**Determination of the share of P replaced by As that yields a prescribed lattice parameter c in TaWMoP3 (Amm2)**

Calculations with LDA in GPAW are used to find the share of P replaced by As for which TaWMoP3 (Amm2) attains a lattice parameter c of 8.7497 Å, to within 0.0100 Å. The settings considered here are restricted to 0, 33.3, 66.7, 83.3 and 100 %.

Starting at 66.7 %, the calculation gives 8.7197 Å. As the value lies below the target and one run alone does not indicate the trend, 83.3 % is tried next, giving 8.7727 Å. The search therefore ends without a suitable setting. Although 8.7497 Å is bracketed by the results for 66.7 % and 83.3 %, neither is close enough. 83.3 % comes nearest, giving 8.7727 Å. By linear interpolation, the target would be reached at about 76 %.